Screening crystals of space group Pmn2_1 for a target band gap on the k-point mesh

Task: among 13 crystals of space group Pmn2_1, find one with a band gap on the k-point mesh of 1.5 eV, within 0.1 eV. Method: PBE+U. Program: VASP 6.6.1. One candidate per run. Zero stands for any gap under 0.1 eV.

The table gives the known mean atomic mass of each candidate.

```json
[
  {"candidate": "NaYCr2O6", "mean atomic mass (u)": 31.19},
  {"candidate": "Na3NiAg2O4", "mean atomic mass (u)": 40.74},
  {"candidate": "Fe3GeO5", "mean atomic mass (u)": 35.57},
  {"candidate": "Na5MnO4", "mean atomic mass (u)": 23.39},
  {"candidate": "VTl5O4", "mean atomic mass (u)": 113.68},
  {"candidate": "Li5VO4", "mean atomic mass (u)": 14.96},
  {"candidate": "Mg2MnCr2O8", "mean atomic mass (u)": 25.81},
  {"candidate": "CaYMn2O6", "mean atomic mass (u)": 33.49},
  {"candidate": "Li2CrSiO5", "mean atomic mass (u)": 19.33},
  {"candidate": "YV2AgO6", "mean atomic mass (u)": 39.47},
  {"candidate": "SrYV2O6", "mean atomic mass (u)": 37.44},
  {"candidate": "NaNbV3O9", "mean atomic mass (u)": 29.48},
  {"candidate": "LiLuCr2O6", "mean atomic mass (u)": 38.19}
]
```

Guide for the search: in earlier results for crystals of space group Pmn2_1, the band gap on the k-point mesh is mostly smaller where the mean atomic mass is higher.

Run 1 is for NaYCr2O6. It gives 0.7 eV.

The result is too low. Next is a crystal with a lower mean atomic mass: Li5VO4, with 14.96 u. It gives 2.3 eV.

A straight line through the last two results puts the target at a mean atomic mass of about 23.08 u. Closest among those left is Na5MnO4 (23.39 u), which gives 1.5 eV.

This is the crystal we were looking for. No further candidate is needed.